## Finding the pressure at which Ta5NbRu6 (C2/m) reaches a given lattice parameter a

The question is at which pressure the lattice parameter a of Ta5NbRu6 (C2/m) reaches 12.8535 Å, within 0.0040 Å. I answered it with r2SCAN calculations in VASP. Runs are possible only at 0, 2, 4 and 6 GPa.

The first setting is 0 GPa. The result is 12.9454 Å. The value so far is too high. Since pressure usually shortens the lattice parameters, the next run was 2 GPa, which gave 12.9147 Å.

From a straight line through the last two points, the target falls at about 6.0 GPa. At 6 GPa, the nearest setting, the result is 12.8562 Å. That is within the tolerance of the target, so the search ends here.